To answer at which pressure the mean nearest-neighbour distance of Rb2BrF (P4/mbm) reaches 2.910 Å within 0.009 Å, runs with PBE in CP2K are carried out. Within this work, runs are possible at 0, 2, 4 and 8 GPa and at no other settings.

A first run is made at 0 GPa and gives 2.984 Å.

It is known that pressure usually brings the atoms closer together. With the present value too high, the next run therefore uses 2 GPa, which yields 2.915 Å.

Since this result is close enough to the target of 2.910 Å, the search ends.